# ZrHfN2 (P-6m2): finding the right biaxial strain in the (0001) plane for a target mean nearest-neighbour distance

What biaxial strain in the (0001) plane puts the mean nearest-neighbour distance of ZrHfN2 (P-6m2) at 2.280 Å? Within 0.002 Å is good enough. We try settings one by one with PET-MAD-S 1.6 in UPET 0.3.1. We can't pick any setting we like. We can run at -1.5, 0, +1.5 and +3 %, and only there.

At 0 %, the result is 2.265 Å. That's our starting point. Right now we are too low. Here is the physics: stretching a crystal usually moves its atoms apart. That points to +3 %. The result is 2.296 Å. A linear estimate from the last two runs says about +1.5 %. Closest available is +1.5 %. It gives 2.281 Å. Close enough to 2.280 Å. We can stop.